Which of 17 crystals that contain titanium has a formation energy of −2.5122 eV/atom, within 0.1000 eV/atom? The formation energy is calculated with r2SCAN in GPAW 26.7.0, one candidate at a time. The following table lists the candidates and their mean atomic masses, which are already known.

| candidate | structure | mean atomic mass (u) |
|---|---|---|
| TiGeO4 | P321 | 30.75 |
| Ba3HfTi2O9 | P4/mmm | 55.35 |
| Ti3VSi4 | Pm | 38.36 |
| TiSn3Te8 | R-3m | 118.73 |
| Ti2TaAl2W3 | C2 | 110.27 |
| TiAl2PbO6 | R32 | 40.50 |
| Hf2TiVMo8 | P-4m2 | 101.95 |
| TiTaPb2O6 | P4/mmm | 73.92 |
| ZrTiW12 | Cmmm | 167.51 |
| SrTi2SnO6 | Fm-3m | 39.81 |
| TiC | P6_3mc | 29.94 |
| TiTaCuRu | P4mm | 98.36 |
| ZrHfTi2N4 | P2/m | 52.68 |
| TiTaNbC3 | P3m1 | 59.63 |
| TiNb2CN2 | I4/mmm | 45.62 |
| Ti2CoRuSb2 | R3m | 83.21 |
| TiW | P3m1 | 115.85 |

Earlier results for crystals that contain titanium show that those with a higher mean atomic mass mostly have a higher formation energy. This guides the choice of the next candidate.

The search starts with TiTaNbC3, which gives a formation energy of −0.8529 eV/atom.

With the value too high, a candidate with a lower mean atomic mass follows. TiGeO4, whose mean atomic mass is 30.75 u, gives −2.4135 eV/atom.

This crystal is the one that was looked for, and the search ends after two runs.